Using ABINIT 10.8.3 and WC, the effective hole mass of 10 crystals of three elements is calculated candidate by candidate until one reaches 0.72 mₑ within 0.03 mₑ. Before these calculations, all structures were relaxed with a different method, PBEsol.

The minimum direct gap of each candidate is known from earlier calculations and is listed in the table below.

```json
[
  {"candidate": "Zr2SN2", "structure": "P-3m1", "minimum direct gap (eV)": 1.6},
  {"candidate": "CdZnS2", "structure": "P-4m2", "minimum direct gap (eV)": 1.3},
  {"candidate": "Mg3AsH3", "structure": "Pm-3m", "minimum direct gap (eV)": 2.2},
  {"candidate": "Mg3PH3", "structure": "Pm-3m", "minimum direct gap (eV)": 2.5},
  {"candidate": "Mg3H3N", "structure": "Pm-3m", "minimum direct gap (eV)": 3.5},
  {"candidate": "Al3Sb2As", "structure": "P3m1", "minimum direct gap (eV)": 0.4},
  {"candidate": "ZnCdSe2", "structure": "P-4m2", "minimum direct gap (eV)": 0.7},
  {"candidate": "Mg3SbH3", "structure": "Pm-3m", "minimum direct gap (eV)": 1.6},
  {"candidate": "ZnCdTe2", "structure": "P-4m2", "minimum direct gap (eV)": 0.8},
  {"candidate": "LuYO3", "structure": "P3m1", "minimum direct gap (eV)": 4.3}
]
```

To guide the choice, we use a trend from earlier results for crystals of three elements: those with a larger minimum direct gap mostly have a larger effective hole mass.

The first candidate is Mg3SbH3, whose effective hole mass comes out as 0.57 mₑ. As the value falls short of the target, the next candidate should have a larger minimum direct gap. This is Mg3AsH3, at 2.2 eV, which gives 0.66 mₑ. Drawing a straight line through the last two points suggests a minimum direct gap of roughly 2.6 eV. We take Mg3PH3, with 2.5 eV, and obtain 0.71 mₑ. Here we have found the crystal in question, and no further run is needed.